Sought: the biaxial strain in the (001) plane at which the mean nearest-neighbour distance of IrRuO4 (P2_1/c) reaches 1.948 Å, within 0.002 Å. This is answered by calculations with r2SCAN in VASP. No settings other than -4.5, -3, -1.5 and 0 % are available for runs.

First, -1.5 % is tried, giving 1.972 Å. The value so far is too high. Since stretching a crystal usually moves its atoms apart, -4.5 % was run next. It gave 1.948 Å. This is within the tolerance of the target, and the search ends.